**Tuning the electronic permittivity of MgSe (NiAs type) by share of Se replaced by S**

Calculations with PBEsol in VASP 6.6.1 were used to locate the share of Se replaced by S at which the electronic permittivity of MgSe (NiAs type) came to 5.7, within 0.1. Only the settings 0, 16.7, 66.7, 83.3 and 100 % were available for the calculations.

We started at 0 % and obtained 6.7. With the first result too high at an end of the available range, all remaining candidates lay on a single side. 16.7 % was tried next and gave 6.5. A linear estimate based on the last two runs gave about 83 %, and the next calculation was made at the nearest setting, 83.3 %. It gave 5.7. With this value within the tolerance, the search ended.